**Selecting a crystal from crystals of space group P-43m that contain oxygen by its band gap**

Among 9 crystals of space group P-43m that contain oxygen, the workflow searches for one with a band gap of 1.37 eV within 0.10 eV. The band gap is obtained from PBE calculations in FLEUR, one candidate at a time. The calculations start from structures that were relaxed earlier with PBEsol.

Each candidate's mean atomic mass is already known. The table below lists these values.

| candidate | mean atomic mass (u) |
|---|---|
| Zn3CdO4 | 47 |
| Au4SO | 139 |
| Ag4SO | 80 |
| MgZn3O4 | 36 |
| Hf3SnO8 | 65 |
| Na7LiO4 | 19 |
| Li4SO | 13 |
| Mg3ZnO4 | 25 |
| NaLi7O4 | 11 |

Earlier results for crystals of space group P-43m that contain oxygen show that those with a higher mean atomic mass mostly have a smaller band gap. The next candidate is chosen with this in mind. The first crystal to be calculated is Zn3CdO4, and the result is 0.35 eV. Since the value is too low, a candidate with a lower mean atomic mass is chosen next. This is Na7LiO4, whose mean atomic mass is 19 u, and its result is 2.20 eV. The last two results, joined by a straight line, meet the target at a mean atomic mass of about 32 u. Of the remaining crystals, MgZn3O4 (36 u) is closest. It gives 1.37 eV. This value matches 1.37 eV within the tolerance, so this crystal is the one that was looked for.